**Finding the biaxial strain in the (001) plane at which Zn2SeS (P-4m2) has the desired density**

To find the biaxial strain in the (001) plane at which Zn2SeS (P-4m2) has a density of 4.80 g/cm³ (within 0.01 g/cm³), I ran r2SCAN+rVV10 calculations in VASP. The set of possible settings is fixed: -3, -2, -1 and 0 %.

The first run is at −2 % and gives 4.89 g/cm³. So far the value is too high. The next setting follows from the fact that stretching a crystal usually lowers its density, which points to −1 %. Its result is 4.85 g/cm³.

A straight line through the last two runs reaches the target at about +0.2 %. The nearest available setting is 0 %, which gives 4.80 g/cm³. That is within the tolerance, so the search stops here.